### Finding the biaxial strain in the (100) plane that gives ScBiO3 (Cc) a chosen band gap

The question here is at which biaxial strain in the (100) plane the band gap of ScBiO3 (Cc) reaches 2.572 eV, within 0.010 eV. We answer it with PBE calculations in SIESTA. Before any of this, the structures had already been relaxed with PBEsol. The list of possible settings is short: -3.6, -2.4, -1.2 and 0 %. Nothing outside that list can be run.

First we try -3.6 %. The result is 2.385 eV.

Starting at the edge of the available settings gave a value below what we want. Nothing lies past that edge, so the search can only continue inward, with -1.2 %. That run gives 2.567 eV. That falls within the tolerance, so we are done.